Problem: 8 crystals that contain magnesium are candidates for a formation energy of -2.5139 eV/atom, within 0.0800 eV/atom. We calculate them one by one with MACE-MPA-0 in MACE 0.3.16.

Below, volume per atom for each candidate, taken from earlier calculations.

| candidate | volume per atom (Å³) |
|---|---|
| Mg3SeS2 (Cm) | 24.5 |
| SrMgO2 (P4/mmm) | 14.4 |
| MgNiTe2 (P-4m2) | 28.9 |
| Mg6ZnCdS8 (P-1) | 18.0 |
| MgCu2SnS4 (P-3m1) | 23.7 |
| Mg3ZnO4 (P3m1) | 12.2 |
| Mg2HgS3 (P6_3mc) | 24.5 |
| Mg2Cu (P6_222) | 18.3 |

Earlier results for crystals that contain magnesium show volume per atom and formation energy mostly rising together: a larger volume per atom, a higher formation energy. The next candidate is chosen accordingly. The search begins with MgCu2SnS4, giving -0.4196 eV/atom. This is too high, so a crystal with a smaller volume per atom comes next: SrMgO2, with a volume per atom of 14.4 Å³. It gives -2.5029 eV/atom. This is the crystal sought, found after two runs.